Finding the pressure that gives Co8Si3Ge5 (R3) a chosen mean nearest-neighbour distance

Goal of this search: a mean nearest-neighbour distance of 2.333 Å for Co8Si3Ge5 (R3), with a tolerance of 0.001 Å. The setting varied is pressure. Calculations use LAK in VASP. We may pick from 0, 3, 6 and 9 GPa. No other setting can be run.

The search begins at 6 GPa, with a result of 2.326 Å. Our value is too low. Because pressure usually brings the atoms closer together, the search moves toward 0 GPa. That run gives 2.339 Å. A straight line through the last two runs reaches the target near 2.8 GPa. The closest available setting is 3 GPa. It gives 2.333 Å. That is close enough to 2.333 Å. The search stops after three runs.